Calculations with PBE+D3 in SIESTA 5.4.2 were run on 10 crystals of space group Cm, one at a time, to find one whose formation energy reached -0.44 eV/atom within 0.03 eV/atom.

Known beforehand, the mean atomic mass of each candidate is listed below.

| candidate | mean atomic mass (u) |
|---|---|
| BiSbTe2Se | 132.98 |
| In4SbAsP2 | 89.74 |
| BiSb3Te3Se3 | 119.40 |
| MgZn3Se4 | 67.04 |
| AlGaIn2Sb4 | 101.67 |
| Sb4SeS5 | 72.63 |
| Al2GaIn2As5 | 72.79 |
| MgZnSe2 | 61.91 |
| MgZnCdO3 | 41.68 |
| In3Sb3Te2SeS6 | 82.42 |

For crystals of space group Cm, earlier results showed mean atomic mass and formation energy rising together: where the mean atomic mass was higher, the formation energy was mostly higher as well. The candidates were chosen accordingly.

A first calculation on BiSbTe2Se gave a formation energy of -0.26 eV/atom.

To bring the value down toward the target, a lower mean atomic mass was tried: BiSb3Te3Se3, at 119.40 u, which gave -0.23 eV/atom.

BiSb3Te3Se3 went the wrong way, against the rule of thumb. The mean atomic mass evidently did not decide the result alone. Continued. Since the value was too high, the next candidate needed a lower mean atomic mass. AlGaIn2Sb4, at 101.67 u, was run and gave -0.13 eV/atom.

Against the rule of thumb, the value for AlGaIn2Sb4 moved further from the target. So the mean atomic mass was not the only factor, and the search continued. Result too high. Moved to a lower mean atomic mass with In3Sb3Te2SeS6 (82.42 u): -0.45 eV/atom.

That matched the target of -0.44 eV/atom within the tolerance, and the search among crystals stopped here.